This search looked for the strain along [001] under uniaxial stress that brought the volume per atom of CuAgAu2Sn2 (Immm) to 19.808 Å³, within 0.004 Å³, using PET-OMat-S calculations in UPET. The settings open to the runs were limited to -1.5, -0.75, 0, +0.75 and +1.5 %.

The first run, at 0 %, gave 19.830 Å³. At this point the result was too high. It is known that stretching a crystal usually gives it more volume, so the search moved to −0.75 %. This gave 19.809 Å³. The result matched the target of 19.808 Å³ within the tolerance, and no further runs were made.